Goal for Al2GaInN4 (Pm): find the biaxial strain in the (010) plane at which its strain normal to the plane reaches -0.9 %, within 0.2 %. We calculate this with PET-MAD-S 1.6 in UPET. The available settings are limited to -2.4, -1.2, +1.2 and +2.4 %, and the answer must be sought among these.

Starting point -2.4 %, result 1.8 %. With the value too high and knowing that a crystal that is stretched in a plane usually gets thinner across it, we step over to +1.2 %. That run gives -0.8 %. That is within the tolerance, so the search stops here after two runs.